**Finding the thickness of a film with (11-20) faces that gives Ti (hcp) its target mean nearest-neighbour distance**

We want the thickness of a film with (11-20) faces at which the mean nearest-neighbour distance of Ti (hcp) comes to 2.701 Å, give or take 0.002 Å. Calculations with PBEsol in GPAW should tell us. Keep in mind that the calculations can only be done at 4.3, 5.8, 7.2 and 8.7 Å.

Our first run is at 5.8 Å. It comes out at 2.707 Å. Since the result is too high and a single run gives no direction, we add a run at 4.3 Å, which gives 2.702 Å. Close enough to the target of 2.701 Å, so we are done after two runs.